Here we look for a crystal with a formation energy of -1.13 eV/atom, within 0.08 eV/atom, among 10 crystals of space group P2/m. One candidate at a time is calculated with MACE-MPA-0 using MACE.

Earlier calculations give the volume per atom of each candidate, listed in the table below.

| candidate | volume per atom (Å³) |
|---|---|
| CoAgAu2Sn4 | 21.925 |
| Co2NiRuSi8 | 13.614 |
| ZrTa2NbN4 | 11.300 |
| MnFeNi3Pd3 | 13.257 |
| NbMoAs4 | 17.555 |
| LiLaZrTiO6 | 12.685 |
| Cu7AgO4 | 13.792 |
| Pd5PtSn8 | 22.087 |
| SiGe3O8 | 9.294 |
| Al5In | 18.096 |

Here a trend helps: among crystals of space group P2/m, a larger volume per atom mostly goes with a higher formation energy, according to earlier results. This guides which candidate to try next.

To start, we calculate SiGe3O8 and obtain -2.02 eV/atom.

Because the result is too low, we choose MnFeNi3Pd3, whose volume per atom of 13.257 Å³ is larger. Its result is -0.10 eV/atom.

Next, we draw a straight line through the last two results. It meets the target near a volume per atom of 11.131 Å³, so we take ZrTa2NbN4, the closest remaining candidate at 11.300 Å³, and get -1.14 eV/atom.

This is the crystal we were looking for, so the search is finished.